Crystals of three elements screened by volume per atom

Among 13 crystals of three elements, one with a volume per atom of 15.35 Å³, within 0.80 Å³, was sought. Each candidate was calculated in turn with PET-OMAD-S in UPET 0.3.1. Each candidate's mean atomic mass was known beforehand, as listed here.

```
candidate	mean atomic mass (u)
Sc3AlN4 (Imm2)	27.2
Si5GePb2 (Cm)	78.4
CuAsSe2 (P-4m2)	74.1
ZrWN2 (R-3m)	75.8
Ga3AsN2 (I-4m2)	52.0
Ti3AlN (Pm-3m)	36.9
Cd4TeSe3 (P-43m)	101.8
In2AgSn2 (I4/mmm)	115.0
ZnCd5Te6 (P3m1)	116.1
SrCu2O2 (I4_1/amd)	49.3
ScPbS2 (P4/mmm)	79.1
K4PBr (R-3m)	44.5
Pb3SeS2 (Cmmm)	127.4
```

For crystals of three elements, earlier results indicated that the volume per atom is mostly larger where the mean atomic mass is higher. This was used to pick candidates.

The first candidate was Cd4TeSe3, with a volume per atom of 29.60 Å³.

The value exceeded the target, so the search moved to a lower mean atomic mass, taking SrCu2O2 (49.3 u). It gave 14.25 Å³.

From the last two results, a straight line pointed to a mean atomic mass of about 53.1 u. The remaining crystal closest to this was Ga3AsN2, with 52.0 u. Its result was 14.54 Å³.

To raise the value, a higher mean atomic mass was needed. CuAsSe2, with a mean atomic mass of 74.1 u, came next and gave 22.26 Å³.

The search closed without a result. From the values obtained and the rule that guided the choice of candidates, the mean atomic mass sought lay between 52.0 u and 74.1 u. Of the candidates still untried, none fell between these limits. Among the crystals computed, Ga3AsN2 was closest, at 14.54 Å³.